The aim is the pressure at which Rh (fcc) has an elastic constant C11 of 585.41 GPa, within 6.00 GPa. Runs with PBEsol in VASP are used to find it. The available settings are limited to 0, 5, 10, 15 and 20 GPa.

Starting at 20 GPa gives a value of 602.59 GPa. The starting setting lay at the limit of the range, and its value exceeded the target. All remaining candidates lay on one side of it. 15 GPa was tried next and gave 571.34 GPa. No available setting meets the target of 585.41 GPa. The results for the neighbouring settings 15 GPa and 20 GPa bracket it, but both lie outside the tolerance. 15 GPa comes closest, at 571.34 GPa. A straight line between the two results crosses the target near 17.3 GPa.